The aim is the shear strain between [010] and [100] at which Si7SnC8 (Pm) has a band gap of 1.16 eV (tolerance 0.01 eV). Runs were done with PBEsol in VASP. The setting can only take the values 0, +1.5, +3 and +4.5 %.

I began at +1.5 % and got 1.37 eV. That is too high, and one run does not show which direction helps, so I ran +4.5 % as well: 1.16 eV. That is close enough to 1.16 eV to be within the tolerance, so no further runs are needed.